The electron affinity of Sb2S3 (single layer) is to be brought to 5.52 eV, within 0.02 eV, by varying the strain along a shortest lattice vector under uniaxial stress. Each run is an LDA calculation in CP2K. Only the settings 0, +1.2, +2.4 and +4.8 % are available for runs.

Starting at 0 %, the result is 5.16 eV. An extreme setting was tried first, and its value is too low. The search therefore moves to the remaining side, starting with +2.4 %, which yields 5.33 eV. A linear estimate from the last two runs gives about +5.1 %. The next run uses the nearest setting, +4.8 %, and gives 5.52 eV. This lies within the tolerance of the target, so no further run is needed. Total: three runs.

Summary of all runs, in chronological order:

| strain (%) | electron affinity (eV) |
|---|---|
| 0 | 5.16 |
| 2.4 | 5.33 |
| 4.8 | 5.52 |